## A target maximum zone-centre phonon frequency without LO shift in crystals of space group P2

So we have 13 crystals of space group P2 to pick from. Target maximum zone-centre phonon frequency without LO shift: 144.06 cm⁻¹, tolerance 20.00 cm⁻¹. Calculations are SevenNet-l3i5 in SevenNet, one crystal at a time.

Each candidate has a known mean nearest-neighbour distance from earlier calculations. They are listed below.

```
candidate  mean nearest-neighbour distance (Å)
SiGe2PbO8                                1.846
ZrMoSi4                                  2.575
HfSiGe2O8                                1.837
Co2WTeO8                                 1.936
CdCuW2O8                                 1.923
ZrSiGeS6                                 2.210
Hf2TiRuO8                                1.982
Sc2TaNbO8                                1.969
HfSiGeO6                                 1.703
Co2ReWO8                                 1.909
TiTaWSi6                                 2.548
GeBiSbTe4                                2.892
HfNbSi2O8                                1.832
```

In crystals of space group P2, earlier results link the two the other way round. A larger mean nearest-neighbour distance mostly means a lower maximum zone-centre phonon frequency without LO shift. We let that steer the choice.

Let's begin with Co2ReWO8. We get 768.52 cm⁻¹. The value is too high, so we move to a larger mean nearest-neighbour distance. We take GeBiSbTe4 (2.892 Å) and get 156.37 cm⁻¹. This crystal fits. The search ends here.